### Reaching a set density in YIn4N5 (I4/m) by adjusting the biaxial strain in the (001) plane

For YIn4N5 (I4/m), the biaxial strain in the (001) plane is varied until the density reaches 7.814 g/cm³ within 0.010 g/cm³. Each run is a PET-MAD-S 1.6 calculation in UPET. At present, the runs are limited to -1.5, -0.75, 0, +0.75 and +1.5 %.

At 0 %, the starting run gives 7.883 g/cm³. The value so far is too high. Since stretching a crystal usually lowers its density, the next run uses +0.75 %, which gives 7.815 g/cm³. This is within the tolerance, so the search ends here.